This example asks at which biaxial strain in the (0001) plane the strain normal to the plane of GaGe3BiTe6 (R3m) equals 2.34 %, to within 0.30 %. We answer it by calculations in VASP 6.6.1 with rev-vdW-DF2. Calculations are available only at the following settings: -2.4, -1.2, +1.2 and +2.4 %.

The search begins at +1.2 %, where the result is −1.47 %. The value so far is too low. Since a crystal that is stretched in a plane usually gets thinner across it, the next setting should lie on the side this indicates, so we try −1.2 %. It gives 1.45 %. From a straight line through the two most recent results, the target lies at about −1.9 %. So the next run is at −2.4 %, the nearest available setting. It gives 2.95 %. Neither −2.4 % nor −1.2 % reaches 2.34 % within the tolerance, although the target lies between their results and no setting lies between them. We therefore report −2.4 %, with 2.95 %, as the closest. Linear interpolation suggests the target would be met at about −1.9 %.